Among 15 crystals of space group P3m1 that contain phosphorus, the aim is one with an elastic constant C33 of 61.47 GPa, within 9.00 GPa. Candidates are calculated one after another with MACE-MPA-0 in MACE 0.3.16.

The mean nearest-neighbour distance for each candidate, from earlier calculations:

```json
[
  {"candidate": "Ga3AsPN", "mean nearest-neighbour distance (Å)": 2.206},
  {"candidate": "InB5Sb4P2", "mean nearest-neighbour distance (Å)": 2.184},
  {"candidate": "Al2In2Sb2PN", "mean nearest-neighbour distance (Å)": 2.346},
  {"candidate": "ZnPbAsP", "mean nearest-neighbour distance (Å)": 2.530},
  {"candidate": "InB2As2P", "mean nearest-neighbour distance (Å)": 2.109},
  {"candidate": "FeMoAsP", "mean nearest-neighbour distance (Å)": 2.349},
  {"candidate": "ZnGeAsP", "mean nearest-neighbour distance (Å)": 2.365},
  {"candidate": "Al3GaPN3", "mean nearest-neighbour distance (Å)": 1.982},
  {"candidate": "Al2Ga4PN5", "mean nearest-neighbour distance (Å)": 1.966},
  {"candidate": "Al2B2AsPN2", "mean nearest-neighbour distance (Å)": 1.792},
  {"candidate": "Al4Ga2As5P", "mean nearest-neighbour distance (Å)": 2.458},
  {"candidate": "ZnSnAsP", "mean nearest-neighbour distance (Å)": 2.495},
  {"candidate": "Ga2BP3", "mean nearest-neighbour distance (Å)": 2.180},
  {"candidate": "Ga3As2P", "mean nearest-neighbour distance (Å)": 2.432},
  {"candidate": "AlBiAsP", "mean nearest-neighbour distance (Å)": 2.541}
]
```

Among crystals of space group P3m1 that contain phosphorus, a larger mean nearest-neighbour distance has mostly gone with a lower elastic constant C33 in earlier results. That guided the choice here.

First candidate: ZnGeAsP, giving 137.70 GPa. The value is too high, so a larger mean nearest-neighbour distance is needed. AlBiAsP, at 2.541 Å, gives 60.73 GPa. So this crystal is the one that was wanted, and no further candidates need to be checked.